Search over strain along [0001] under uniaxial stress for a chosen transverse strain of AlInBi2 (R-3m)

Target: a transverse strain of 1.3 % for AlInBi2 (R-3m), within 0.1 %. Calculations with PET-OMAD-S in UPET 0.3.1 search over strain along [0001] under uniaxial stress. Runs can be made at -3, -1.5, +1.5 and +3 % and at no other settings.

A first calculation at −1.5 % yields 0.6 %.

Because a crystal that is stretched in one direction usually shrinks across it, a value that is too low points to −3 %. That setting gives 1.3 %. That meets the target of 1.3 % within tolerance. The search stops here, after two runs.